We look for the strain along [001] under uniaxial stress at which AlInSbP (Pmm2) has a volume per atom of 26.928 Å³. A deviation of up to 0.020 Å³ is accepted. The calculations use PBEsol in GPAW 26.7.0. The available settings are limited to -1.2, 0, +1.2 and +2.4 %.

The search starts at 0 %. The result is 26.829 Å³. The last value was too low. It is known that stretching a crystal usually gives it more volume. We therefore try +1.2 %. With this setting the result is 26.932 Å³. The search is complete. At +1.2 % the result is 26.932 Å³, close enough to 26.928 Å³.